Task: among 12 crystals of space group Pmmm that contain platinum, find one whose density is 19.21 g/cm³, within 0.20 g/cm³. Candidates are computed one after another. We use EAM in LAMMPS. Below, each candidate appears with its known mean atomic mass.

<table>
<tr><th>candidate</th><th>mean atomic mass (u)</th></tr>
<tr><td>Co4PdPt3</td><td>115.9</td></tr>
<tr><td>FeCuPt2</td><td>127.4</td></tr>
<tr><td>PdPt3</td><td>172.9</td></tr>
<tr><td>FeCo2Pt</td><td>92.2</td></tr>
<tr><td>Fe3Ni8Pt</td><td>69.3</td></tr>
<tr><td>Co2Ni4PdPt</td><td>81.8</td></tr>
<tr><td>CoNiPt2</td><td>126.9</td></tr>
<tr><td>FePdPt2</td><td>138.1</td></tr>
<tr><td>CoNiPdPt</td><td>104.8</td></tr>
<tr><td>FeCoNi2Pt4</td><td>126.6</td></tr>
<tr><td>FePd2Pt3</td><td>142.3</td></tr>
<tr><td>Al2Ni3Pt3</td><td>101.9</td></tr>
</table>

Earlier results for crystals of space group Pmmm that contain platinum show a pattern. Those with a higher mean atomic mass mostly have a higher density. This guides the choice.

1. The first calculation is for Co4PdPt3. It yields 14.91 g/cm³.
2. The result lies below the target. So we move to a higher mean atomic mass. PdPt3, with 172.9 u, gives 19.27 g/cm³.

This crystal meets the target of 19.21 g/cm³. The search stops here.